## Dependence of the in-plane stress of LiAgSe (P4/nmm) on biaxial strain in the (001) plane

Calculations with PBEsol in VASP serve to find the biaxial strain in the (001) plane that brings the in-plane stress of LiAgSe (P4/nmm) to −2.116 GPa, to within 0.200 GPa. Calculations are available only at -2, -1, +1 and +2 %, so the answer must be chosen from these settings.

At −1 %, the starting point, the result is −1.073 GPa.

Because more stretching needs more tensile stress, a value that is too high calls for a move to −2 %. That setting gives −2.240 GPa.

With this result inside the tolerance, the search stops.

By interpolation, a value of precisely −2.116 GPa is expected near −1.89 %.